Task: among 13 crystals that contain titanium, find one with a density of 6.700 g/cm³ (tolerance 0.200 g/cm³). Method: optB86b-vdW, in VASP 6.6.1, one candidate per run.

Known in advance, the mean atomic mass of every candidate:

```
candidate,structure,mean atomic mass (u)
ZrTiC2,P2/m,41
TiCu2W,Pmm2,90
Ba2TiSnO6,Fm-3m,54
Ti2VCN2,I4/mmm,31
TiC,rock salt,30
TiNbCu2,Pmm2,67
TiPtSe2S2,Pm,78
Hf2Ti3CN4,I4mm,57
TiWPC,P-6m2,69
TiTaNbAl5,P4/mmm,57
HfTiSi4,F222,56
TiPd7,Fm-3m,99
HfTi3O8,Cmmm,38
```

The choice is guided by earlier results for crystals that contain titanium, in which those with a higher mean atomic mass mostly also have a higher density.

1. The first candidate is HfTi3O8. Its density: 6.454 g/cm³.
2. Below the target, so the choice moves to a higher mean atomic mass. ZrTiC2 (41 u) gives 5.665 g/cm³.
3. With ZrTiC2, the result moved away from the target. The rule of thumb fails here, so mean atomic mass is not the only factor. The search continues. Since the last result is too low, the next candidate has a higher mean atomic mass: Ba2TiSnO6, at 54 u, giving 6.619 g/cm³.

The target is 6.700 g/cm³, and this crystal meets it. Total: three runs.